The task is to find the pressure at which CdPb4Te5 (C2/m) has a lattice parameter c of 10.755 Å, within 0.020 Å. Each trial is an HSE06 calculation in VASP 6.6.1. The calculations can be carried out only at the following settings: 0, 1.5, 3, 4.5 and 6 GPa.

The opening run is made at 0 GPa, and it returns 11.119 Å. It is known that pressure usually shortens the lattice parameters. With the present result too high, that points us towards 3 GPa, and the calculation there gives 10.892 Å. Drawing a straight line through the two most recent results, we expect the target near 4.8 GPa. We therefore run at 4.5 GPa, the closest setting to hand, and obtain 10.796 Å. We moved in the right direction but fell short, and the next run is therefore at 6 GPa. It yields 10.710 Å. The search therefore ends without a setting that satisfies the tolerance. Settings 4.5 GPa and 6 GPa are neighbours and their results bracket 10.755 Å, yet both miss it by too much. The best we can offer is 4.5 GPa, with 10.796 Å, and a linear estimate puts the target at about 5.2 GPa.